The pressure at which AlInP2 (R3m) attains a given mean nearest-neighbour distance

The task is to find the pressure that brings the mean nearest-neighbour distance of AlInP2 (R3m) to 2.3915 Å, within 0.0020 Å, with PBEsol calculations in ABINIT. Runs could be performed at 0, 0.5, 1 and 2 GPa and at no other settings.

A first calculation at 2 GPa gives 2.3882 Å.

Since pressure usually brings the atoms closer together and the present value is too low, 1 GPa is the natural next setting. It yields 2.3976 Å.

Neither 1 GPa nor 2 GPa, adjacent among the available settings, gives a result within the tolerance, although the target of 2.3915 Å lies between them. The better of the two is 2 GPa, with 2.3882 Å. A straight line through both results meets the target at roughly 1.65 GPa.